Crystals of four elements: selection by Debye temperature

Among 14 crystals of four elements, a crystal is sought whose Debye temperature equals 311.04 K, within 10.00 K. Each candidate is calculated in turn with PBEsol in GPAW 26.7.0. Known values of the mean atomic mass for all candidates appear in the table below.

| candidate | mean atomic mass (u) |
|---|---|
| ZnSiSbAs (I2_12_12_1) | 72.54 |
| BeCdSeS (R3m) | 58.11 |
| KLaSn2O6 (P4/mmm) | 51.14 |
| MgCu2SeS2 (I-4m2) | 49.08 |
| CdPbTeSe (R3m) | 131.55 |
| SiGe2SnO8 (Imm2) | 35.00 |
| Zn2HgTeSe2 (P3m1) | 102.82 |
| In3AuP2Te2 (P-4m2) | 107.32 |
| GeSn2Te2S (P3m1) | 99.55 |
| Ge2PNO (Cc) | 41.25 |
| Ba2WMoO6 (Fm-3m) | 65.04 |
| CuBiPCl (Pmn2_1) | 84.74 |
| BaSrHf2O6 (Fm-3m) | 67.79 |
| TiAlIrRu (F-43m) | 92.03 |

Previous results show a trend within crystals of four elements: a higher mean atomic mass mostly goes with a lower Debye temperature. The search uses this to choose.

Calculation begins with SiGe2SnO8, which gives 707.69 K.

The value is above the target. Moving to a higher mean atomic mass, the search turns to Zn2HgTeSe2 (102.82 u), which gives 201.55 K.

A straight line through the last two results places the target at a mean atomic mass of about 88.15 u. Of the remaining candidates, CuBiPCl comes closest (84.74 u), and it gives 206.14 K.

A lower mean atomic mass is needed after this low result, and BaSrHf2O6, at 67.79 u, is calculated next, giving 505.49 K.

A linear estimate puts the target at a mean atomic mass of about 78.80 u. Of the remaining crystals, ZnSiSbAs is nearest, at 72.54 u, and it yields 310.51 K.

With this value inside the tolerance, the search is complete after five runs.